# Tuning the volume per atom of ZnS (zinc blende) by biaxial strain in the (001) plane

ZnS (zinc blende): which biaxial strain in the (001) plane gives a volume per atom of 18.960 Å³, to within 0.030 Å³? Calculations with PBEsol in ABINIT should answer this. The available settings are -1.5, 0, +1.5 and +3 %. No runs are possible between or beyond them.

At 0 % the result is 19.195 Å³.

-1.5 % next, because the value is too high and stretching a crystal usually gives it more volume. Result: 18.974 Å³.

That meets the target of 18.960 Å³ within tolerance. No further runs needed.